The surface energy should be 3.094 J/m², within 0.100 J/m². Candidates: 10 films that contain molybdenum, calculated in turn with PET-OMAD-S in UPET.

The table lists the mean nearest-neighbour distance of each candidate, taken from earlier calculations.

| candidate | crystal structure | film | mean nearest-neighbour distance (Å) |
|---|---|---|---|
| VMoC2(10-10) | R-3m | 4.3 Å | 1.9562 |
| Ni3Mo(100) | Pmmn | 8.4 Å | 2.4539 |
| IrMoO5(110) | Amm2 | 4.1 Å | 1.8196 |
| CaMoO4(001) | I4_1/a | 5.5 Å | 1.8599 |
| NbMo2(0001) | CdI2 type | 11.2 Å | 2.6319 |
| TiMoN2(10-10) | P-3m1 | 4.9 Å | 2.0321 |
| MoN(10-10) | P6_3/mmc | 12.3 Å | 2.1166 |
| TaWMo2(110) | Heusler | 4.5 Å | 2.5719 |
| WMoN2(11-20) | P3m1 | 8.7 Å | 1.9761 |
| W2Mo5(100) | C2/m | 4.7 Å | 2.4719 |

Earlier results for films that contain molybdenum show that those with a larger mean nearest-neighbour distance mostly have a higher surface energy. This guides the choice of the next candidate.

Starting with WMoN2(11-20): 1.602 J/m². Too low. Ni3Mo(100), whose mean nearest-neighbour distance is 2.4539 Å, is larger in mean nearest-neighbour distance and gives 2.457 J/m². Too low, so a crystal with a larger mean nearest-neighbour distance is next: NbMo2(0001) (mean nearest-neighbour distance 2.6319 Å). It gives 3.216 J/m². Drawing a straight line through the last two results gives about 2.6033 Å for the mean nearest-neighbour distance. Of those left, TaWMo2(110) (2.5719 Å) is nearest: 2.998 J/m². The result is close enough to 3.094 J/m², and the search ends with this crystal.